Which of these 9 crystals of two elements has an effective hole mass of 1.5 mₑ, within 0.1 mₑ? Each candidate is calculated in turn, with GLLB-SC in GPAW. The atomic positions and cells were relaxed with PBEsol before this step.

Earlier calculations give the band gap of each candidate:

| candidate | structure | band gap (eV) |
|---|---|---|
| TlCl | rock salt | 4.062 |
| SrTe | rock salt | 3.329 |
| RbI | rock salt | 7.347 |
| ZnS | P6_3mc | 3.786 |
| SiC3 | Imm2 | 1.052 |
| MgO | wurtzite | 6.929 |
| SiO2 | Fddd | 9.803 |
| BaTe | rock salt | 3.131 |
| KH | rock salt | 7.636 |

Among crystals of two elements, earlier results link the two properties. When the band gap is larger, the effective hole mass is mostly larger. The choice follows this.

First candidate: SiO2, giving 2.6 mₑ. Since the result is too high, the next candidate has a smaller band gap. This is TlCl, with 4.062 eV. Its result: 0.5 mₑ. A straight line through the last two results puts the target at a band gap of about 6.796 eV. Of the candidates left, MgO comes nearest, at 6.929 eV. It gives 1.0 mₑ. Too low. Next comes a crystal with a larger band gap, KH (7.636 eV). Result: 1.5 mₑ. This crystal matches the target 1.5 mₑ. The search stops after four runs.